We look for the biaxial strain in the (100) plane that gives La3Ti2AlO9 (P4/mmm) a density of 6.37 g/cm³, within 0.01 g/cm³. Each run is a PET-MAD-S 1.6 calculation in UPET. Pick the setting from this list: -1, 0, +1 and +2 %. Other values cannot be run.

We start at 0 %. The result is 6.46 g/cm³. The current value is too high. Because stretching a crystal usually lowers its density, the next setting is +1 %. This run gives 6.37 g/cm³. This is within the tolerance, so the search ends.